### The band gap of Si2GeN4 (Pm) as a function of pressure: locating a target value

The aim here is to find the pressure at which the band gap of Si2GeN4 (Pm) comes to 4.13 eV, within 0.02 eV. Each step is an MS2 calculation run in VASP 6.6.1. Note for reference: the atomic positions and cells were relaxed with PBEsol before these calculations were run. Calculations are available only at 0, 5, 10 and 15 GPa, so the answer has to be one of these settings.

Starting at 15 GPa, we find 4.42 eV.

The first run used a setting at the end of the available range, and its result was too high. Only settings on one side therefore remain, and the next to try is 10 GPa, which gives 4.31 eV.

Drawing a straight line through the last two results, we expect the target near 1.8 GPa. We therefore run at 0 GPa, the closest available setting, and obtain 3.93 eV.

From a straight line through the two latest points, the target should lie at roughly 5.3 GPa. A run at 5 GPa, the nearest setting to this, yields 4.14 eV.

We have thus reached 4.13 eV within the tolerance, and the search finishes here.